In this example, the share of S replaced by I is sought at which the distance to the site's neighbours of Cu2ZnSnS4 (I-4) reaches 2.8331 Å, within 0.0100 Å. The question is answered by calculations with PBEsol in the unnamed plane-wave code. Calculations can be run only at the following settings: 0, 6.25, 12.5 and 25 %.

The first run is made at 6.25 %, and a value of 2.7796 Å is obtained. So far the value is too low. One run is not enough to show which way to go, so the calculation is repeated at 0 %, giving 2.3295 Å. The result is further from the target than before, which shows that the wrong direction was chosen. A run at 12.5 %, on the other side, gives 2.7907 Å. Moving in the same direction as before, the next run is made at 25 %. This is done because the last step went the right way but not far enough. It gives 2.8639 Å. The target of 2.8331 Å lies between the results for the neighbouring settings 12.5 % and 25 %, but neither result is within the tolerance. No setting meets the target. The closest is 25 %, with 2.8639 Å. A straight line between the two results reaches the target at about 19.7 %.